Selecting a crystal by bulk modulus from crystals that contain zinc

A bulk modulus of 117.1 GPa, within 5.0 GPa, is the target for a search among 11 crystals that contain zinc. The calculations use SevenNet-0 in SevenNet, one candidate after another.

Each candidate's formation energy, as found in earlier calculations, appears in the table below.

| candidate | structure | formation energy (eV/atom) |
|---|---|---|
| Mg2ZnCuO4 | P-6m2 | -1.805 |
| K2ZnH4 | I4/mmm | -0.168 |
| MgZnGeSnO6 | R3 | -1.852 |
| Mg3ZnSe4 | Cmmm | -1.010 |
| Mg3ZnCd2Se3S3 | P31m | -1.010 |
| MgZn3Cd2O6 | Cm | -1.513 |
| Zn6CdHgSe8 | Cm | -0.627 |
| RbZn2BBr2O3 | R32 | -1.817 |
| Mn3Zn4Cu | Im-3m | 0.068 |
| ZnSiO3 | C2/m | -2.087 |
| MgZn5Te6 | R3 | -0.559 |

For crystals that contain zinc, earlier results link a higher formation energy to a lower bulk modulus in most cases. The choice of the next candidate follows this trend. The first candidate is MgZnGeSnO6, with a bulk modulus of 141.3 GPa. The result is too high. A crystal with a higher formation energy follows, MgZn3Cd2O6 at -1.513 eV/atom, and gives 115.0 GPa. The result lies within the tolerance, so this crystal is the one sought. The search took two runs.